# The effective electron mass of crystals that contain silicon and the search for a target value

Among 8 crystals that contain silicon, we search for one with an effective electron mass of 0.31 mₑ within 0.02 mₑ, calculating each candidate separately with LDA in Elk 10.4.9. All structures used here had first been relaxed with PBEsol. Earlier calculations give the following values of minimum direct gap for the candidates.

```
candidate	structure	minimum direct gap (eV)
SiC	wurtzite	3.9
SiSnC2	R3m	2.2
TiSiC2	P-4m2	0.3
ZrSiC2	P6_3mc	0.8
HfPtSi	half-Heusler	2.1
SiC	zinc blende	4.5
TiNiSi	half-Heusler	1.2
HfNiSi	half-Heusler	1.1
```

The next candidate was chosen using a trend from earlier results for crystals that contain silicon: a larger minimum direct gap mostly goes with a smaller effective electron mass.

Starting with ZrSiC2, the calculated effective electron mass is 0.46 mₑ.

The value lies above the target. The next candidate, HfPtSi, has a larger minimum direct gap of 2.1 eV and gives 1.06 mₑ.

The result for HfPtSi moved away from the target, against the rule of thumb, so the minimum direct gap is not all that counts. The search continues. Since the value is too high, the next candidate is SiC (zinc blende), with a larger minimum direct gap of 4.5 eV. Its result is 0.29 mₑ.

This crystal meets the target within the tolerance, which ended the search after three runs.